## Adjusting biaxial strain in the (001) plane to set the volume per atom of PtS (P4_2/mmc)

For PtS (P4_2/mmc), the biaxial strain in the (001) plane giving a volume per atom of 18.522 Å³, within 0.040 Å³, was sought. The runs used PBEsol in ABINIT. Runs were available for -2, -1, 0, +1 and +2 %, and only for these.

The first run, at -2 %, gave 18.090 Å³. The value so far was too low. Because stretching a crystal usually gives it more volume, the next run used -1 %, which gave 18.298 Å³. Taking a straight line through the previous two runs, the target lay at about +0.1 %. 0 % was the nearest setting available and gave 18.507 Å³. The search ended here, since the result was within the tolerance.